The question is at which biaxial strain in the (001) plane the strain normal to the plane of BPO4 (I-4) comes to -0.982 %, within 0.100 %. It is settled by PBEsol calculations run in SIESTA. The settings open to us are limited to -1.6, -0.8, +0.8 and +1.6 %.

First run at -1.6 % gives 1.090 %. Current result too high, and a crystal that is stretched in a plane usually gets thinner across it, so the search moves to +0.8 %. Result: -0.517 %. The last two runs give a linear estimate of about +1.49 %. Nearest available: +1.6 %, with -1.037 %. Target reached within the tolerance after three runs, so no further runs are needed.